It is to be determined which of 10 crystals of two elements reaches a volume per atom of 12.815 Å³, with a tolerance of 0.800 Å³. The calculations are run one candidate at a time in GPAW, with PBEsol+D3(BJ). The table below gives the known mean atomic mass of every candidate.

| candidate | structure | mean atomic mass (u) |
|---|---|---|
| CdTe | zinc blende | 120.00 |
| InN | wurtzite | 64.41 |
| BN | wurtzite | 12.41 |
| B6Sb | R-3m | 26.66 |
| LiGa | Fd-3m | 38.33 |
| GaSe | P6_3/mmc | 74.35 |
| GeC | rock salt | 42.32 |
| InSb | R-3m | 118.29 |
| BaS | rock salt | 84.70 |
| LiZn | Fd-3m | 36.16 |

The candidates were chosen with the help of a trend seen in earlier results for crystals of two elements: where the mean atomic mass is higher, the volume per atom is mostly larger as well. A first calculation for GaSe yields 23.231 Å³. Too high a value is found, so the search moves to a lower mean atomic mass. For LiZn, with 36.16 u, 13.101 Å³ is obtained. Since the result lies within the tolerance of the target, the search among the crystals is ended here, after two runs.